Tuning the mean nearest-neighbour distance of Na4AgCl5 (Immm) by strain along [010] under uniaxial stress

For Na4AgCl5 (Immm), we want the strain along [010] under uniaxial stress at which its mean nearest-neighbour distance equals 2.819 Å within 0.002 Å. Runs with PBE in VASP 6.6.1 settle this. The settings available for the runs were -1.5, -1, -0.5 and 0 %, and no others.

We start at 0 %, which gives 2.822 Å. The value so far is too high. Since stretching a crystal usually moves its atoms apart, the next setting should lie on the side that corrects this, so we try -0.5 %, which gives 2.818 Å. That is close enough to the target of 2.819 Å, and the search stops after two runs. Between the runs, an interpolation gives about -0.375 % for exactly 2.819 Å.